Target mean nearest-neighbour distance of GaIn3P4 (Cm) and the corresponding biaxial strain in the (100) plane

The question is at which biaxial strain in the (100) plane the mean nearest-neighbour distance of GaIn3P4 (Cm) comes to 2.4526 Å, within 0.0010 Å. It was answered by calculations with PET-MAD-S 1.6 using UPET. Calculations can be performed only at the following settings: -1, -0.5, 0, +0.5 and +1 %.

At 0 %, the first calculation yielded 2.4617 Å.

The result up to this point was too high. This, together with the fact that stretching a crystal usually moves its atoms apart, led to −0.5 % being calculated next, and 2.4560 Å was obtained.

A straight line through the last two runs reaches the target at about −0.80 %. The nearest available setting, −1 %, gave 2.4501 Å.

No setting was found to meet the target. Results for −1 % and −0.5 %, which are adjacent among the available settings, enclose 2.4526 Å, yet both lie outside the tolerance. Linear interpolation places the target near −0.79 %. The closest result, 2.4501 Å, was obtained for −1 %.